Adjustment of strain along [010] under uniaxial stress to reach the required minimum direct gap of GaSBr (Pmmn)

The task was to find the strain along [010] under uniaxial stress at which the minimum direct gap of GaSBr (Pmmn) reached 1.375 eV, within 0.008 eV. This was determined with revPBE+D3 calculations in GPAW 26.7.0. Runs were possible only at -3.6, -2.4, -1.2 and 0 %.

The first run, at -3.6 %, gave 1.327 eV.
Since the first run was already at the limit of the range and gave too low a value, the remaining settings all lay in one direction. -1.2 % was selected next. Result: 1.431 eV.
By linear estimate from the two latest runs, the target lay near -2.5 %. The next run used -2.4 % and gave 1.380 eV.
This was within the tolerance, and the search ended after three runs.